Take SrCu2O3 (Cmmm). We change its share of O replaced by N until the lattice parameter a is 3.943 Å, within 0.002 Å. The calculations are PET-OMat-S, done in UPET 0.3.1. There are runs at 0, 5.56, 8.33 and 16.67 %. Those are the only settings we can use.

At 0 %, the first run gives 3.989 Å.
With the extreme setting yielding an excessive value in the first run, the remaining candidates all lie on a single side. The subsequent calculation at 5.56 % returns 3.973 Å.
Use the last two points for a linear estimate. That gives about 16.0 %. The available setting nearest to it is 16.67 %, with 3.942 Å.
That result falls inside the tolerance. The search ends here, with three runs in total.

All the runs are collected in the table that follows. The order is the order in which they were made.

```
share replaced (%),a (Å)
0,3.989
5.56,3.973
16.67,3.942
```